Goal: a mean nearest-neighbour distance of 2.092 Å for HfO2 (P2_1/c), within 0.001 Å, set by strain along [010] under uniaxial stress. All runs are PBE calculations in the unnamed code. Only the following settings are available for runs: 0, +0.8, +1.6 and +2.4 %.

The search begins at 0 %, with a result of 2.087 Å. The current value is too low, and stretching a crystal usually moves its atoms apart. The search therefore moves to +1.6 %. The result there is 2.097 Å. From a straight line through the last two points, the target lies near +0.80 %. At +0.8 %, the nearest setting, the result is 2.092 Å. The result lies within the tolerance, and no further runs are needed.

All runs are collected in the following table in the order of execution.

```
strain (%),mean nearest-neighbour distance (Å)
0,2.087
1.6,2.097
0.8,2.092
```